Among 9 crystals that contain cerium, we look for one whose Fermi velocity comes to 3.4 ×10⁵ m/s, allowing 0.1 ×10⁵ m/s. The Fermi velocity is obtained with PBEsol in GPAW 26.7.0, candidate by candidate. As a starting point, the volume per atom of each candidate is taken from earlier calculations and shown in the table.

| candidate | volume per atom (Å³) |
|---|---|
| CeTe (zinc blende) | 44.44 |
| CeN (rock salt) | 15.54 |
| CeHfN2 (P4/mmm) | 13.46 |
| CeTi (R-3m) | 20.77 |
| CeZr (R-3m) | 23.91 |
| CeHf (R-3m) | 23.66 |
| CePt (R-3m) | 18.89 |
| CeTe (CsCl type) | 27.29 |
| Ce3Ga (Cu3Au type) | 23.33 |

Earlier results for crystals that contain cerium show that those with a larger volume per atom mostly have a lower Fermi velocity. This trend guides the choice of candidates.

A first calculation, for CeZr, yields a Fermi velocity of 2.7 ×10⁵ m/s.

This is too low, so a crystal with a smaller volume per atom comes next: CePt, with 18.89 Å³. It gives 3.4 ×10⁵ m/s.

The crystal sought is therefore this one, found within the tolerance of the target after two runs.